Which of 11 crystals that contain arsenic has a density of 6.54 g/cm³, within 0.20 g/cm³? I calculated the density with PET-OMat-S in UPET, one candidate at a time. For all candidates, the mean atomic mass was known beforehand. It is listed here.

| candidate | structure | mean atomic mass (u) |
|---|---|---|
| Al3InBi3As | Cm | 112.20 |
| Sr2AgPtAs2 | P-6m2 | 104.67 |
| AlGa3AsP3 | Cm | 50.50 |
| Zn2HgAsP | P4mm | 87.45 |
| Al3Ga3Sb4As2 | Pc | 77.25 |
| Ga3B2SbAs3N3 | P31m | 51.61 |
| Mn2Cu2SbAs | P4mm | 72.27 |
| Mn3WAs2P2 | Pm | 70.06 |
| TaNb3AsP3 | Cm | 78.44 |
| Mg2As2O7 | C2/m | 28.22 |
| Li2Zn2AsP | P-4m2 | 41.76 |

For crystals that contain arsenic, earlier results indicate that a higher mean atomic mass mostly goes with a higher density, and I chose the candidates with this in mind. For the first candidate, AlGa3AsP3, the density is 3.89 g/cm³. The result lies below the target, so the next candidate was Zn2HgAsP, with a higher mean atomic mass of 87.45 u. Its result is 6.47 g/cm³. This is the crystal sought, with a value that matches 6.54 g/cm³ within the tolerance.